**Selection among crystals of space group P6_3mc by band gap**

The search covers 11 crystals of space group P6_3mc. Target: a band gap of 2.12 eV, tolerance 0.20 eV. Each candidate is calculated separately with rSCAN in VASP 6.6.1. The crystal structures were relaxed beforehand with a different method, r2SCAN.

The table below gives the mean atomic mass of every candidate, which is known beforehand.

```
candidate,mean atomic mass (u)
NbSiC2,36
CdPbSe2,119
YTeCl,84
CuCSN,30
HfGeO4,53
TaSiC2,58
ScAuGe,105
SiC,20
ZnS,49
SiGeO4,27
ScCdGe,77
```

Among crystals of space group P6_3mc, mean atomic mass and band gap mostly move in opposite directions in earlier results: a higher mean atomic mass goes with a smaller band gap. The search uses this.

The first candidate is SiGeO4, with a band gap of 5.06 eV.

The last value is too high. Moving to a higher mean atomic mass, the next candidate is ScCdGe, with 77 u. It gives 0.00 eV.

From a straight line through the two latest results, the target corresponds to a mean atomic mass of about 56 u. The next candidate is TaSiC2, at 58 u, with a result of 0.00 eV.

To raise the value, a crystal with a lower mean atomic mass is taken: CuCSN, at 30 u. Its result is 2.19 eV.

This is the crystal sought, and the search ends.